The question here is which share of Au replaced by Na brings the lattice parameter a of Au (bcc) to 3.4330 Å within 0.0500 Å. It is answered with PBEsol calculations in GPAW 26.7.0. At settings other than 0, 25, 50, 75 and 100 %, no runs could be done.

We start at 75 %, which gives 3.6194 Å.

Because the value is too high and one run gives no direction, a second calculation is done at 25 %. The result is 3.2966 Å.

From a straight line through the last two runs, the target should be reached near 46 %. The run at 50 %, the nearest available setting, gives 3.4294 Å.

This is within the tolerance, so the search ended after three runs.